Among 8 crystals of space group P4mm that contain oxygen, we look for one whose minimum direct gap equals 2.0 eV within 0.1 eV. FLEUR MaX-R8.1 calculates the minimum direct gap at the PBEsol level for one candidate at a time. A prior HSE06 relaxation fixes the structures used here.

Each candidate's mean atomic mass is already known and appears below.

```
candidate,mean atomic mass (u)
CaTaNO2,53.41
KNbO3,36.00
CaNbNO2,35.80
CsNbO3,54.76
SrTaNO2,62.91
NaNbO3,32.78
BaTaNO2,72.86
BaNbNO2,55.25
```

Among crystals of space group P4mm that contain oxygen, those with a higher mean atomic mass mostly have a smaller minimum direct gap, according to earlier results. We use this to choose the next candidate.

1. Starting with BaNbNO2, we obtain 1.8 eV.
2. That is too low, so the next candidate has a lower mean atomic mass: CaTaNO2, at 53.41 u. It gives 2.0 eV.

This crystal satisfies the target of 2.0 eV within the tolerance, and the search closes after two runs.